The aim is to find, among 10 crystals that contain fluorine, one with an effective electron mass of 0.536 mₑ within 0.010 mₑ. Candidates are calculated one after the other with LDA in GPAW. The table below lists the band gap of each candidate from earlier calculations.

| candidate | structure | band gap (eV) |
|---|---|---|
| SnF4 | I4/mmm | 3.5 |
| SrAgTeF | P4/nmm | 1.3 |
| KGaF4 | I-4m2 | 5.3 |
| LiF | rock salt | 9.4 |
| BiTeF | P6_3mc | 0.7 |
| RbMnF3 | cubic perovskite | 2.2 |
| Li4Cl3F | Pm-3m | 5.5 |
| CsGaF4 | I-4m2 | 5.7 |
| GaTlF4 | I-4m2 | 3.3 |
| BaAgSF | P4/nmm | 1.4 |

For crystals that contain fluorine, earlier results indicate that the effective electron mass is mostly larger where the band gap is larger. The choice of candidates follows this.

1. The first candidate is BaAgSF, with an effective electron mass of 0.341 mₑ.
2. The result falls short of the target. The next candidate therefore has a larger band gap: GaTlF4 (3.3 eV), which gives 0.502 mₑ.
3. From a straight line through the two latest results, the target corresponds to a band gap of roughly 3.7 eV. Among the remaining crystals, SnF4 (3.5 eV) is closest. Its result is 0.539 mₑ.

This crystal meets the target of 0.536 mₑ within the tolerance, and the search stops.